**Target volume per atom for SiC (zinc blende): search over biaxial strain in the (001) plane**

We search for the biaxial strain in the (001) plane that brings the volume per atom of SiC (zinc blende) to 10.175 Å³, allowing 0.020 Å³, using PBE in CP2K. Runs are possible only at -3, -2, -1 and 0 %, so the answer is limited to these settings.

We start at −1 % and obtain 10.311 Å³. Setting −3 % is tried next and gives 10.020 Å³. The choice follows from the last result being too high, since stretching a crystal usually gives it more volume. Drawing a straight line through the last two points gives about −1.9 %. The nearest setting we can use, −2 %, yields 10.166 Å³. This is within the tolerance, so the search stops here.

The runs from this report are summarised below in the order they were made.

```json
[
  {"strain (%)": -1, "volume per atom (Å³)": 10.311},
  {"strain (%)": -3, "volume per atom (Å³)": 10.020},
  {"strain (%)": -2, "volume per atom (Å³)": 10.166}
]
```